**Finding the share of Pb replaced by Sn that gives MgPb4Te2Se3 (Cm) the wanted formation energy**

Calculations with CP2K 2026.2 at the PBE level are employed to determine the share of Pb replaced by Sn at which the formation energy of MgPb4Te2Se3 (Cm) equals −0.559 eV/atom within 0.005 eV/atom. Calculations are available only at 0, 25, 50, 75 and 100 %, so the answer has to be drawn from these settings.

Starting at 25 %, one obtains −0.547 eV/atom. This value is too high, and since a single run cannot show which direction to take, a second run is made at 50 %, giving −0.517 eV/atom. Reversing direction after a step the wrong way, the search continues at 0 % and obtains −0.574 eV/atom. No available setting satisfies the target of −0.559 eV/atom. The results for the adjacent settings 0 % and 25 % lie on either side of it without coming within the tolerance, and the nearer of them, 25 %, gives −0.547 eV/atom. Interpolating linearly between the two suggests that the target would be reached at about 14 %.